The thickness of a film with (001) faces at which the work function of Ca2Sn (Pnma) reaches 3.201 eV, within 0.010 eV, was determined by calculations with PBE in VASP 6.6.1. No runs can be made at settings other than 4.8, 9.6, 14.4 and 19.2 Å.

The search was started at 9.6 Å, where 3.091 eV was obtained.

Too low a value was obtained, and one run does not show which way to go. A second run at 19.2 Å gave 3.237 eV.

Since the target falls between the results at 9.6 Å and at 19.2 Å, 14.4 Å was taken next, lying between them. It gave 3.200 eV.

With this result the target of 3.201 eV is reached within the tolerance, and the search was ended after three runs.